The question here is which of 10 crystals of three elements reaches a density of 6.67 g/cm³, give or take 0.10 g/cm³. We calculated the density one candidate at a time, using PBEsol in GPAW. To guide the search, the table shows the known mean atomic mass of each candidate.

```
candidate          mean atomic mass (u)
TaBiTe4 (Pmn2_1)                 150.05
Mn2TeSe (P-6m2)                   79.11
In2SbN (R3m)                      91.35
TiSiGe (P2/c)                     49.53
Ge3Te2Se (I4/mmm)                 92.01
TiNb2N3 (P4/mmm)                  45.95
CoAuSn8 (C222)                   120.56
Ge2SiN4 (Imma)                    32.77
KNaCl2 (P4/mmm)                   33.25
In4Au3Sn (P4mm)                  146.11
```

For crystals of three elements, a higher mean atomic mass usually goes along with a higher density, based on earlier results. This helped us choose the next candidate.

We started with TaBiTe4, which gives 8.11 g/cm³.

The value is above the target, so we picked CoAuSn8, which has a lower mean atomic mass (120.56 u). Its result is 8.67 g/cm³.

For CoAuSn8, the result moved away from the target, against the rule of thumb, so the mean atomic mass is not all that counts. We carried on with the search. Since the value is too high, Mn2TeSe is taken next for its lower mean atomic mass of 79.11 u. The result is 6.74 g/cm³.

Since this is within the tolerance of the target, we can stop here.